## Dependence of the minimum direct gap of Mg2ZnO3 (P-3m1) on strain along [0001] under uniaxial stress

The question is at which strain along [0001] under uniaxial stress the minimum direct gap of Mg2ZnO3 (P-3m1) reaches 3.06 eV, within 0.01 eV. Calculations with PBEsol in FLEUR answer it. All structures were first relaxed with r2SCAN and then used for these calculations. Calculations are available only at -1.6, -0.8, 0, +0.8 and +1.6 %, so the answer must be chosen from these settings.

Starting at 0 % gives 3.17 eV. The result lies above the target, but one run cannot tell which way the setting should move. A run at +1.6 % gives 3.06 eV. The target of 3.06 eV is thereby reached within the tolerance, after two runs in total.